Question: at which biaxial strain in the (0001) plane does the density of SrCu4As2 (R-3m) reach 7.32 g/cm³, within 0.01 g/cm³? Answered by calculations with PBEsol in GPAW. Runs can be made only at -3, -2, -1 and 0 %.

Run 1 (0 %): 7.05 g/cm³.
The value is too low. Given that stretching a crystal usually lowers its density, the appropriate next setting is -1 %. The run with -1 % gives 7.15 g/cm³.
The last two runs, joined by a straight line, put the target near -2.7 %. Run at -3 %, the closest available: 7.32 g/cm³.
That meets the target of 7.32 g/cm³ within the tolerance, so no further run is needed.

All runs described above are listed below in the order in which they were made.

| strain (%) | density (g/cm³) |
|---|---|
| 0 | 7.05 |
| -1 | 7.15 |
| -3 | 7.32 |